At which strain along [010] under uniaxial stress does the density of HfTaMoC3 (C2/c) reach 12.22 g/cm³, within 0.01 g/cm³? Calculations with PET-MAD-S 1.6 in UPET answer this. Only the settings -2, -1, 0, +1 and +2 % are available for a run, and the search stays within them.

We start at +2 % and obtain 12.08 g/cm³.
The current result is too low. Since stretching a crystal usually lowers its density, the next run moves to 0 %, which gives 12.18 g/cm³.
A linear estimate gives about −0.8 %. Since −1 % is the nearest available setting, we run it and get 12.22 g/cm³.
That is close enough to the target of 12.22 g/cm³, and the search ends here.